## Screening crystals of space group P-4m2 for a target transverse speed of sound

We look among 13 crystals of space group P-4m2 for one with a transverse speed of sound of 1.87 km/s, within 0.09 km/s. Each candidate is calculated separately with PET-OMat-S in UPET 0.3.1.

The following table gives the known mean atomic mass of each candidate.

```
candidate   mean atomic mass (u)
ZrSnS4                        56
CdCuS2                        60
Si2GeC                        35
In2SbAs                      107
GaAgSe2                       84
FeCoNi3Pt3                   110
MgZnTe2                       86
Nb5MnGe2                      83
Fe2Co3Ni3                     58
Li12CrMoN8                    16
FeCo4Ni3                      58
Al3AsP2                       36
ZrHf2WO8                      63
```

What we know from crystals of space group P-4m2 is that a higher mean atomic mass tends to come with a lower transverse speed of sound. The choice of candidates follows from this.

The first candidate is Fe2Co3Ni3, and its transverse speed of sound comes out as 3.15 km/s.

The value exceeds the target. Next is MgZnTe2, with a higher mean atomic mass, namely 86 u. The calculation gives 1.91 km/s.

This crystal matches the target of 1.87 km/s, and the search ends after two runs.